Question: at which pressure does the lattice parameter c of NbN (WC type) reach 2.874 Å, within 0.001 Å? Calculations with PBE in ABINIT 10.8.3 are used to find out. Calculations are limited to 0, 4, 8 and 12 GPa.

Beginning with 8 GPa, the value comes out at 2.864 Å.

So far the value is too low. Known from physics: pressure usually shortens the lattice parameters. Next run uses 4 GPa and gives 2.874 Å.

That is within the tolerance of the target, so the search stops here.